## SnSeS (P6_3mc): biaxial strain in the (0001) plane required for a target volume per atom

Calculations with rev-vdW-DF2 in Quantum ESPRESSO determine at which biaxial strain in the (0001) plane the volume per atom of SnSeS (P6_3mc) reaches 25.63 Å³ within 0.03 Å³. Calculations are available only at 0, +1, +2 and +3 %.

A first run at 0 % gives 24.92 Å³. The result is too low. It is known that stretching a crystal usually gives it more volume, which points to +2 %. The run at +2 % gives 25.41 Å³. From a straight line through the last two results, the target lies at about +2.9 %. We run at +3 %, the nearest setting available, and obtain 25.62 Å³. This lies within tolerance, so the search stops after three runs.